## Screening crystals that contain selenium for a chosen volume per atom

The search covers 13 crystals that contain selenium, looking for a volume per atom of 29.051 Å³ within 0.300 Å³. I calculated the volume per atom for one candidate at a time, with PET-MAD-S 1.6 in UPET 0.3.1. The table below gives the mean atomic mass of each candidate, which was known in advance.

<table>
<tr><th>candidate</th><th>structure</th><th>mean atomic mass (u)</th></tr>
<tr><td>GaIn6Te6Se</td><td>R3m</td><td>114.52</td></tr>
<tr><td>MgZnTeSe</td><td>Pmm2</td><td>74.06</td></tr>
<tr><td>Ge3TeSeS</td><td>Cm</td><td>76.09</td></tr>
<tr><td>Na2Se</td><td>antifluorite</td><td>41.65</td></tr>
<tr><td>HgCdSe2</td><td>P-4m2</td><td>117.74</td></tr>
<tr><td>SiGeSeS3</td><td>P1</td><td>45.98</td></tr>
<tr><td>Hg3TeSeS</td><td>P3m1</td><td>140.07</td></tr>
<tr><td>Cd3TeSe2</td><td>Cm</td><td>103.80</td></tr>
<tr><td>ZnAg2SnSe3S</td><td>Cm</td><td>83.60</td></tr>
<tr><td>MgHg2Te2Se</td><td>P3m1</td><td>126.61</td></tr>
<tr><td>Ga4Se2SI</td><td>Cm</td><td>74.47</td></tr>
<tr><td>MgZnSeS</td><td>Pm</td><td>50.18</td></tr>
<tr><td>GaCuSe2</td><td>P4/mmm</td><td>72.80</td></tr>
</table>

For crystals that contain selenium, earlier results suggest a trend: the mean atomic mass and the volume per atom tend to rise together, so those with a higher mean atomic mass mostly have a larger volume per atom. This guides which one to pick.

The search begins with Ge3TeSeS. Its volume per atom is 24.556 Å³. The result is below the target. I therefore moved to a crystal with a higher mean atomic mass, namely GaIn6Te6Se (114.52 u), which gives 29.017 Å³. This crystal is the answer, since its result is within the tolerance of the target.